# Setting the uniaxial strain along x to obtain a target volume per atom for Lu (hcp)

In this exercise we ask at which uniaxial strain along x the volume per atom of Lu (hcp) reaches 29.75 Å³, within 0.06 Å³. We answer the question with PBE calculations in the unnamed plane-wave code. The set of possible settings is fixed: runs can be made at -3, -2.5, -2, -1.5, -1, -0.5, 0, +0.5, +1, +1.5, +2, +2.5 and +3 %, but not at any other value.

A first run at 0 % gives a value of 29.18 Å³. Our current result is too low, and we know that stretching a crystal usually gives it more volume. This tells us which side of the range to search, and the next run, with +2.5 %, gives 29.91 Å³. If we draw a straight line through the two most recent results, it meets the target near +1.95 %. We therefore run at +2 %, the closest setting we can use, and get 29.76 Å³. Since the value now falls within the tolerance, no further runs are needed, and the search finishes after three runs.